Band gap of Mo4Se3S5 (Pm) as a function of biaxial strain in the (001) plane

For Mo4Se3S5 (Pm), the biaxial strain in the (001) plane is varied until the band gap lies within 0.007 eV of 0.757 eV. The band gap at each setting is calculated with PBE+D3(BJ) in VASP 6.6.1. Runs are available only at -1.6, -0.8, 0, +0.8 and +1.6 %.

A first calculation at 0 % yields 0.710 eV. The result is below the target. To learn the direction, a run at +0.8 % follows, which gives 0.683 eV. A linear estimate from the last two runs puts the target near -1.39 %. The closest setting available is -1.6 %, and it yields 0.760 eV. The value falls inside the tolerance, and the search ends here.